Finding the pressure that gives Ba2HgB2O6 (R-3m) a target lattice parameter c

At which pressure does the lattice parameter c of Ba2HgB2O6 (R-3m) reach 17.620 Å, within 0.080 Å? We answer this with SevenNet-l3i5+D3(BJ) calculations in SevenNet 0.13.0. Only 0, 4, 8 and 12 GPa can be chosen as settings for a run.

We start at 0 GPa and obtain 18.231 Å. The current value is too high, and since pressure usually shortens the lattice parameters, we choose 4 GPa for the next run. It yields 17.610 Å. This matches the target of 17.620 Å within the tolerance, so the search stops after two runs. To hit 17.620 Å exactly, interpolation between the runs suggests about 3.94 GPa.